### Setting the shear strain between [100] and [001] for a target band gap in Sc3GaN4 (P4/mmm)

Calculations with PBE0 in the unnamed code are used to find the shear strain between [100] and [001] at which the band gap of Sc3GaN4 (P4/mmm) comes to 1.88 eV, within 0.01 eV. The structures themselves come from an earlier relaxation with r2SCAN. The available runs cover 0, +1.2, +2.4 and +3.6 % and nothing in between.

At 0 %, the first calculation yields 1.96 eV.

The search began at one boundary of the settings, where the value proved too high. Moving to the only side left, it tries +1.2 % and finds 1.95 eV.

The result is closer, but not yet at the target, so we continue to +2.4 % and get 1.92 eV.

A linear estimate based on the last two runs lands at about +4.0 %, so the next run uses +3.6 %, the nearest available setting. It gives 1.88 eV.

With the target reached within the tolerance, no further runs are needed. In total the search took four runs.